At which pressure does Sn (diamond) have a lattice parameter a of 6.316 Å, within 0.010 Å? Calculations with AM05 in VASP provide the answer. Runs exist for 0, 2, 4 and 6 GPa and for no other settings, so the question has to be answered on this grid.

We start at 0 GPa and obtain 6.558 Å.

Our current result is too high. We know from physics that pressure usually shortens the lattice parameters. This points to 2 GPa as the next setting, and the calculation gives 6.459 Å.

The linear estimate from the last two runs is about 4.9 GPa. The nearest available setting is 4 GPa, and there the value is 6.380 Å.

A straight line through the last two runs reaches the target at about 5.6 GPa. The nearest setting available is 6 GPa, which gives 6.312 Å.

With this value inside the tolerance, the search is complete after four runs.